## On the pressure required for a given mean nearest-neighbour distance of Mo (bcc)

This section seeks the pressure that brings the mean nearest-neighbour distance of Mo (bcc) to 2.724 Å within 0.001 Å, using a series of rev-vdW-DF2 calculations in CP2K 2026.2. The set of settings at which calculations were possible is limited to 0, 1.5, 3 and 4.5 GPa.

A first run is made at 0 GPa, giving 2.734 Å. The value obtained so far is too high. Since pressure usually brings the atoms closer together, the next run uses 3 GPa, which gives 2.724 Å. This value meets the target of 2.724 Å within the tolerance, so no further runs are required.